Question: at which biaxial strain in the (110) plane does the volume per atom of HgTe (zinc blende) reach 36.27 Å³, within 0.03 Å³? Calculations with vdW-DF3-opt2 in Quantum ESPRESSO are used to answer it. For this search, runs are limited to 0, +0.5, +1 and +1.5 %.

At +0.5 %, the first calculation yields 36.10 Å³. With the result too low, the search turns to the side indicated by physics: stretching a crystal usually gives it more volume. Accordingly, +1.5 % is run next and returns 36.48 Å³.

A straight line through the last two runs reaches the target at about +0.95 %. The nearest available setting is +1 %, which gives 36.29 Å³. The value is within the tolerance. The search ends.